Selecting from crystals that contain tungsten by formation energy

The formation energy is to be −0.248 eV/atom, within 0.040 eV/atom, for one of 12 crystals that contain tungsten. Candidates are calculated singly with optB86b-vdW, using VASP. Known values of mean atomic mass for the candidates:

| candidate | mean atomic mass (u) |
|---|---|
| WMoN2 (Pmm2) | 76.95 |
| Al5RhW2 (P4/mmm) | 75.69 |
| Pt2W (I4/mmm) | 191.33 |
| HfW2Si6 (C222) | 79.41 |
| WSnS4 (P-3m1) | 71.80 |
| WGe2 (I4/mmm) | 109.70 |
| AlFe2W (I4/mmm) | 80.63 |
| NbWS4 (P-6m2) | 67.50 |
| Ti3Al2W3C4 (P3m1) | 66.43 |
| Nb3W5 (Im-3m) | 149.74 |
| Nb2W3 (R-3m) | 147.47 |
| W2SiGeO8 (Cmm2) | 49.70 |

In earlier results for crystals that contain tungsten, the mean atomic mass and formation energy mostly rise together, a higher mean atomic mass going with a higher formation energy. This shapes the choice.

Candidate 1 is NbWS4, with a formation energy of −1.073 eV/atom. Below target, so the next candidate has a higher mean atomic mass. This is WGe2, at 109.70 u, giving 0.046 eV/atom. The value is too high. Moving to a lower mean atomic mass, AlFe2W (80.63 u) gives −0.258 eV/atom. This crystal therefore meets the requirement, which ends the search.